# Finding the biaxial strain in the (11-20) plane that gives Al3SbAs2 (P3m1) a target density

The search looks for the biaxial strain in the (11-20) plane that brings the density of Al3SbAs2 (P3m1) to 4.03 g/cm³ within 0.01 g/cm³, using PBEsol calculations in SIESTA 5.4.2. Only the settings -4.5, -3, -1.5 and 0 % are available for runs.

Run 1 at 0 %: 3.87 g/cm³. The value is too low, and stretching a crystal usually lowers its density. The next setting is therefore −3 %, with a result of 4.03 g/cm³. This is within the tolerance, so the search ends.